The aim is a Young's modulus of 122.64 GPa (within 3.00 GPa) among 15 crystals of three elements. PBE+D3(BJ) calculations in GPAW treat one candidate at a time. The table below lists the volume per atom of each candidate, known from earlier calculations.

| candidate | volume per atom (Å³) |
|---|---|
| Mg2PBr (R3m) | 26.5 |
| HfSnTe4 (P-3m1) | 30.0 |
| HfMoS4 (P-6m2) | 19.2 |
| MoTeSe (P6_3mc) | 21.7 |
| MgCdCl4 (C2/m) | 23.5 |
| ReSeS (P-3m1) | 17.9 |
| HfTiS4 (P-3m1) | 19.9 |
| PtSnS4 (C2/m) | 20.1 |
| GaInSe2 (P6_3mc) | 26.8 |
| LiBeP (P4/nmm) | 12.3 |
| HfAsI (P3m1) | 27.4 |
| Ga4Te3S (P3m1) | 27.8 |
| TiPBr (P3m1) | 20.7 |
| BaLiBi (P-62m) | 32.5 |
| Zr2Se3S (P3m1) | 23.6 |

Among crystals of three elements, a larger volume per atom has mostly gone with a lower Young's modulus in earlier results. The choice of candidates follows this trend. The first candidate, Mg2PBr, gives a Young's modulus of 30.27 GPa. Since the value is too low, LiBeP is tried next, having a smaller volume per atom of 12.3 Å³. It yields 122.44 GPa. This identifies the crystal sought, which concludes the search.